**Search among crystals that contain titanium by density of states near the Fermi level**

Calculations with SCAN in VASP, done for one candidate at a time, are used to find which of 12 crystals that contain titanium has a density of states near the Fermi level of 0.33 states/eV per atom, within 0.02 states/eV per atom. Before these calculations, all structures had been relaxed with PBEsol.

The following table lists the known mean atomic mass of every candidate.

```
candidate    structure  mean atomic mass (u)
Ti2Al3RhRu4       P4mm                  68.4
HfTi4CN4          Imm2                  43.8
Ba2TiNbO6       P4/mmm                  51.1
Ti2TaC2N          I4mm                  52.5
TiInAgPd         F-43m                  94.2
HfTi2C3         I4/mmm                  51.7
Ba2TiNbO6        Fm-3m                  51.1
Ti2Ni3PdSi2       Pmm2                  54.3
Ti4Sn2CN         P-3m1                  56.9
Ti4Ni3Ir        P4/mmm                  70.0
TiAl2Pt         Pmc2_1                  74.2
TiAgPdSi         F-43m                  72.6
```

Earlier results for crystals that contain titanium show that those with a higher mean atomic mass mostly also have a higher density of states near the Fermi level. This guides the choice of candidates.

1. A first calculation, for Ti4Sn2CN, yields a density of states near the Fermi level of 0.57 states/eV per atom.
2. Since the result is too high, the next candidate has a lower mean atomic mass. HfTi4CN4, with 43.8 u, gives 0.35 states/eV per atom.

This is the crystal that was looked for, and the search ends here.